Matching a target ionisation energy within films that contain sodium

Question: which of 9 films that contain sodium reaches an ionisation energy of 8.3 eV, within 0.2 eV? I compute candidates one by one using LDA in CP2K. All calculations start from structures relaxed with r2SCAN.

Known band gaps from earlier calculations, one per candidate:

\begin{tabular}{lrrr}
\hline
candidate & crystal structure & film & band gap (eV) \\
\hline
Na3SbS4(001) & I-43m & 10.7 Å & 1.9 \\
NaCdSb(010) & Pnma & 9.4 Å & 0.2 \\
NaIO4(001) & I4\_1/a & 11.4 Å & 2.4 \\
NaNiO2(100) & C2/m & 5.0 Å & 0.2 \\
KNaTe(001) & Pnma & 18.5 Å & 1.7 \\
NaSbO3(11-20) & R-3 & 8.0 Å & 1.8 \\
Na4ZnCdS4(001) & I222 & 16.3 Å & 1.9 \\
NaMgF3(001) & Pnma & 10.7 Å & 5.7 \\
Na3BrCl2(110) & I4/mmm & 11.4 Å & 4.5 \\
\hline
\end{tabular}

For films that contain sodium, earlier results show band gap and ionisation energy mostly rising together: a larger band gap usually means a higher ionisation energy. I pick candidates accordingly.

First, Na3BrCl2(110): 6.8 eV.

Since the value falls short, I move to a larger band gap and choose NaMgF3(001) (5.7 eV). The result is 8.3 eV.

This crystal fits the requirement. Search complete.